Selection among crystals that contain selenium by minimum direct gap

Which of 13 crystals that contain selenium has a minimum direct gap of 0.6 eV within 0.1 eV? Candidates are calculated one at a time with LAK in VASP. The crystal structures were relaxed beforehand with a different method, r2SCAN. Each candidate's mean atomic mass is available in advance, as listed:

```
candidate,mean atomic mass (u)
HgPb3Se4 (R-3m),142.26
SnSe2O6 (Pa-3),41.41
Rb2PbSeSO6 (R-3m),53.20
SnPbTeSe (P4/nmm),133.12
TlAgSe (Pnma),130.41
GeSnTeSe (R3m),99.48
Cd5SeS4 (R3m),76.93
SnPb4Se2S3 (I4/mmm),120.16
ZnHgTeSe (P3m1),118.14
Zn2SeS (P3m1),60.45
Sc2Se3 (Immm),65.37
Mg3Zn3SeS5 (P3m1),42.36
Zn6SeS5 (P3m1),52.63
```

Within crystals that contain selenium, earlier results link a higher mean atomic mass to a smaller minimum direct gap in most cases. The selection relies on this.

1. Starting with Zn2SeS, the calculated minimum direct gap is 2.5 eV.
2. Since the value exceeds the target, ZnHgTeSe is chosen next for its higher mean atomic mass of 118.14 u. Result: 0.3 eV.
3. The last value is too low. Moving to a lower mean atomic mass, the next candidate is Cd5SeS4, with 76.93 u. It gives 1.5 eV.
4. Joining the last two results by a straight line gives a mean atomic mass of roughly 107.84 u for the target. The closest candidate left is GeSnTeSe, with 99.48 u. It gives 0.7 eV.

The target of 0.6 eV is met by this crystal, and the search stops here.